I have 10 crystals of space group Cm that contain sulfur to choose from and want one with a formation energy of -0.48 eV/atom, within 0.04 eV/atom. The formation energy is calculated with PBEsol in GPAW 26.7.0, candidate by candidate. The following list shows the mean atomic mass of all candidates, which is available before the search begins.

```
candidate,mean atomic mass (u)
PtTeS,118
Sn4Se5S3,80
MgZn3S4,44
Zn4Pb4SeS7,87
MgTiS3,34
Hg4Pb4SeS7,121
Cd6Te3SeS2,100
ZrTi3S7O,40
Cd4Pb4SeS7,99
Na2CdSnSe3S,68
```

Among crystals of space group Cm that contain sulfur, a higher mean atomic mass mostly goes with a higher formation energy, as earlier results show. This tells me which candidate to try.

1. For Hg4Pb4SeS7, the first crystal I calculate, the result is -0.26 eV/atom.
2. The result lies above the target. Next I take Cd6Te3SeS2, with a lower mean atomic mass of 100 u, and obtain -0.47 eV/atom.

This crystal meets the requirement, so no further candidates need to be checked.